# Finding the biaxial strain in the (10-10) plane at which CoNiSi4 (R-3m) reaches a target volume per atom

The question addressed here is the biaxial strain in the (10-10) plane needed for the volume per atom of CoNiSi4 (R-3m) to reach 12.824 Å³ within 0.030 Å³. It is answered by PET-MAD-S 1.6 calculations run in UPET 0.3.1. Calculations are available only at 0, +1, +2 and +3 %.

The initial run is made at 0 % and gives 12.645 Å³. So far the value is too low. It is known that stretching a crystal usually gives it more volume. The next run accordingly used +2 % and obtained 12.993 Å³. A straight line through the last two runs reaches the target at about +1.0 %. The nearest available setting is +1 %, which gives 12.822 Å³. The result is close enough to 12.824 Å³ to lie within the tolerance, so the search stops here.